# The electron affinity of single layers that contain bromine: a screening for a target value

The search covers 13 single layers that contain bromine. The target is an electron affinity of 4.341 eV with a tolerance of 0.070 eV, and each candidate is calculated singly with PBE in VASP. The starting point is the mean nearest-neighbour distance of each candidate, taken from earlier calculations. The table lists them.

```
candidate  mean nearest-neighbour distance (Å)
GdLuBr6                                  2.770
NiBr2                                    2.551
TiBrN                                    2.214
GdYBr6                                   2.819
MgSnBr6                                  2.666
MgCdBr4                                  2.731
BiBr3                                    2.903
SnPbBr4                                  3.041
BrO3                                     1.708
ZnCdBr4                                  2.690
Cu2ReBr6                                 2.395
CrGaBr6                                  2.524
BiSbI2Br4                                2.904
```

Among single layers that contain bromine, a larger mean nearest-neighbour distance mostly goes with a smaller value of the electron affinity, according to earlier results. The search uses this relation.

For the first candidate, NiBr2, the electron affinity is 5.224 eV. The result is above the target. Moving to a larger mean nearest-neighbour distance leads to BiBr3, whose mean nearest-neighbour distance is 2.903 Å. The calculation gives 4.304 eV. This is the crystal that was looked for. No further candidate needs to be examined.